### Matching a wanted maximum gap near the Fermi level within point defects in crystals that contain magnesium

Among 15 point defects in crystals that contain magnesium, I looked for one with a maximum gap near the Fermi level of 2.548 eV, within 0.100 eV. I calculated the maximum gap near the Fermi level with r2SCAN in VASP, one candidate at a time.

Here are the candidates with their distance to the site's neighbours, as found in earlier calculations:

| candidate | crystal structure | defect | mean distance to neighbours (Å) |
|---|---|---|---|
| MgPSe3 | – | 25% Si, sheet | 2.243 |
| Mg5Te3Se2 | R-3m | Mn-doped, cell of 30 atoms | 2.854 |
| Mg2Cd2Te3Se | C2 | 16.7% Sb | 2.797 |
| MgHgTe2 | R3m | Na-doped, cell of 28 atoms | 2.967 |
| MgPbSe2 | R-3m | Ag-doped, cell of 28 atoms | 2.866 |
| MgZn2CdO4 | Amm2 | Ni-doped, cell of 32 atoms | 1.981 |
| MgCO3 | R-3c | Cd-doped, cell of 40 atoms | 2.265 |
| MgSiAs2 | I-42d | Sn-doped, cell of 32 atoms | 2.594 |
| BaMg2P2 | P-3m1 | Cu-doped, cell of 30 atoms | 2.536 |
| MgScGaO4 | R3m | In-doped, cell of 28 atoms | 2.083 |
| Mg2ZnO3 | P-3m1 | Sb-doped, cell of 36 atoms | 2.295 |
| MgCd2Te2Se | P3m1 | Br-doped, cell of 24 atoms | 2.915 |
| Mg2BeCd2Te5 | R3m | Sb-doped, cell of 30 atoms | 2.750 |
| Mg2SeS | P-4m2 | Sb-doped, cell of 32 atoms | 2.753 |
| BaMg2Bi2 | P-3m1 | 25% Sn | 2.953 |

Among point defects in crystals that contain magnesium, the earlier calculations mostly pair a larger distance to the site's neighbours with a smaller maximum gap near the Fermi level. I applied this rule only to point defects in crystals that contain magnesium when choosing the next candidate. First I calculated Sb-doped Mg2SeS and got 1.868 eV. Too low. I picked Sn-doped MgSiAs2 next, with a smaller distance to the site's neighbours of 2.594 Å, and obtained 1.571 eV. Sn-doped MgSiAs2 did not follow the rule of thumb: its result moved away from the target. So the distance to the site's neighbours is only part of the picture, and the search continued. Since the result was too low, the next candidate needed a smaller distance to the site's neighbours. I chose Sb-doped Mg2ZnO3, with 2.295 Å, and got 1.867 eV. Since the result was too low, the next candidate needed a smaller distance to the site's neighbours. I chose In-doped MgScGaO4, with 2.083 Å, and got 3.310 eV. A straight line through the last two results puts the target at a distance to the site's neighbours of about 2.195 Å. Of the candidates left, MgPSe3 with 25% Si comes nearest with 2.243 Å, and it gave 2.581 eV. Since this result is within the tolerance, I stopped here. This is the crystal the search was for.